We seek the shear strain between [0001] and [1-100] at which the band gap of Ga7AsP6 (R3m) equals 0.94 eV to within 0.03 eV. The calculations use PBE as implemented in Quantum ESPRESSO. Runs are limited to 0, +2.25, +4.5 and +6.75 %, and no intermediate settings are available.

The first run, at +6.75 %, gives 0.84 eV. A value that is too low at the outermost setting leaves only one direction for the search. The next run therefore used +4.5 %, and the value obtained was 1.01 eV. The settings +4.5 % and +6.75 % are neighbours, and their results bracket the target of 0.94 eV. Neither result is within the tolerance, so no setting satisfies the search. The best available is +4.5 %, which gives 1.01 eV, while a linear estimate places the target at about +5.4 %.